### Matching a target ionisation energy within films that contain zinc

I search 11 films that contain zinc for an ionisation energy of 6.30 eV ± 0.05 eV, calculating one candidate after another with PBEsol in GPAW 26.7.0. The crystal structures were relaxed beforehand with PBE. Earlier calculations supply the following band gaps for the candidates.

| candidate | crystal structure | film | band gap (eV) |
|---|---|---|---|
| Zn3Be3Se2S4(010) | Cm | 5.6 Å | 2.61 |
| Zn2Cd2Hg2Te3S3(010) | – | 9 Å, S at the surface | 0.67 |
| Na2MgZnSb2(100) | – | 9 Å, Mg at the surface | 0.31 |
| Zn2CdTe3(11-20) | P3m1 | 4.5 Å | 2.35 |
| Zn2SeS(010) | Pmc2_1 | 20.5 Å | 1.52 |
| Zn3Te2S(010) | Cm | 18.9 Å | 1.08 |
| ZnCdSeS(11-20) | P3m1 | 4.1 Å | 2.47 |
| ZnSO4(100) | I-4 | 5.0 Å | 4.32 |
| Zn3TeSeS(11-20) | P3m1 | 6.1 Å | 1.95 |
| SrZnCdP2(0001) | – | 15 Å, Zn at the surface | 0.41 |
| ZnCdSe2(11-20) | P3m1 | 8.4 Å | 1.65 |

Within films that contain zinc, earlier results link a larger band gap to a higher ionisation energy in most cases. I let this steer the search.

Starting with Zn2SeS(010), I obtain 5.78 eV. Too low. I pick Zn3TeSeS(11-20), with a larger band gap of 1.95 eV, and get 5.66 eV. Against the rule of thumb, Zn3TeSeS(11-20) moved the value away from the target. The band gap does not decide everything. Since the value falls short, I move to a larger band gap and choose Zn3Be3Se2S4(010) (2.61 eV). The result is 6.27 eV. That puts it within the tolerance of the target, so this is the crystal sought, found after three runs.